Which of 9 point defects in crystals that contain niobium has a change in volume per atom of 3.02 %, within 0.20 %? This is found by calculations with BEEF-vdW in VASP, one candidate at a time.

The distance to the site's neighbours of each candidate is known from earlier calculations. The values are listed below.

| candidate | crystal structure | defect | mean distance to neighbours (Å) |
|---|---|---|---|
| NbN | WC type | Ge-doped, cell of 36 atoms | 2.37 |
| NbAlCo2 | Heusler | Ir-doped, cell of 32 atoms | 2.65 |
| NbAl5Ni2 | I4/mmm | Fe-doped, cell of 32 atoms | 2.58 |
| CaNbPd6 | P4/mmm | Mg-doped, cell of 32 atoms | 2.89 |
| Nb | bcc | Pt-doped, cell of 32 atoms | 2.87 |
| TiNb2Mo3 | P4/mmm | Cr-doped, cell of 24 atoms | 2.72 |
| LiNbO3 | R3c | Sb-doped, cell of 40 atoms | 2.27 |
| Nb2Si3C5 | P3m1 | Ge-doped, cell of 40 atoms | 2.43 |
| Nb2C | CdI2 type | Si-doped, cell of 27 atoms | 2.38 |

Earlier results for point defects in crystals that contain niobium show that those with a larger distance to the site's neighbours mostly have a smaller change in volume per atom. This is used to guide the choice. For Pt-doped Nb, taken first, a change in volume per atom of -0.81 % is found. This is too low. So a crystal with a smaller distance to the site's neighbours is taken next: Ge-doped Nb2Si3C5, with 2.43 Å. It gives 2.70 %. A linear estimate points to a distance to the site's neighbours of about 2.39 Å. Among the remaining crystals, Si-doped Nb2C is closest (2.38 Å). For it, 3.10 % is found. The crystal sought has therefore been found.